I want to find which of 10 crystals that contain titanium has a formation energy of -0.6944 eV/atom, within 0.1000 eV/atom. I calculate the formation energy one candidate at a time with PBE in VASP 6.6.1. The mean nearest-neighbour distance of each candidate is known from earlier calculations:

| candidate | structure | mean nearest-neighbour distance (Å) |
|---|---|---|
| NaTi2BiO6 | P4mm | 1.96 |
| Ti2VWO8 | Pmmm | 1.97 |
| ZrHfTi2O8 | P422 | 1.93 |
| TiCu2Ag | I-4m2 | 2.71 |
| RbLuTi2O6 | Amm2 | 2.00 |
| ZrTiW2Si4 | Pmm2 | 2.60 |
| CaHfTiPbO6 | P-42c | 2.11 |
| SrCaTiO4 | I4mm | 2.08 |
| Ti3Pd2PtGe3 | Amm2 | 2.58 |
| Ca2TiPbO6 | Fm-3m | 2.15 |

In earlier results for crystals that contain titanium, the mean nearest-neighbour distance and the formation energy mostly rise together, with a larger mean nearest-neighbour distance usually meaning a higher formation energy. This guides my choice.

Starting with CaHfTiPbO6, I obtain a formation energy of -2.8275 eV/atom. To bring the value up I go to a larger mean nearest-neighbour distance: ZrTiW2Si4 at 2.60 Å gives -0.2457 eV/atom. Drawing a straight line through the two most recent results, the target corresponds to a mean nearest-neighbour distance of roughly 2.51 Å. Of the candidates left, Ti3Pd2PtGe3 (2.58 Å) is nearest, and its result is -0.7054 eV/atom. So this is the one, found after three runs.